Screening crystals with the wurtzite structure for a target longitudinal speed of sound

Which of 8 crystals with the wurtzite structure has a longitudinal speed of sound of 4.79 km/s, within 0.10 km/s? Candidates are calculated one at a time with RPBE in SIESTA. Each candidate is listed with its known mean atomic mass:

| candidate | mean atomic mass (u) |
|---|---|
| GaP | 50.35 |
| GaAs | 72.32 |
| HgTe | 164.09 |
| ZnTe | 96.49 |
| GaN | 41.87 |
| MgTe | 75.95 |
| HfN | 96.25 |
| CdTe | 120.00 |

Among crystals with the wurtzite structure, earlier results show that a higher mean atomic mass mostly goes with a lower longitudinal speed of sound. This guides the choice of candidates.

GaP comes first and gives 5.93 km/s. The result lies above the target, so the search moves to a higher mean atomic mass. MgTe, at 75.95 u, gives 3.71 km/s. From a straight line through the last two runs, the target lies near a mean atomic mass of 63.50 u. GaAs (72.32 u) is nearest among the rest and gives 4.74 km/s. This crystal is the match, found after three runs.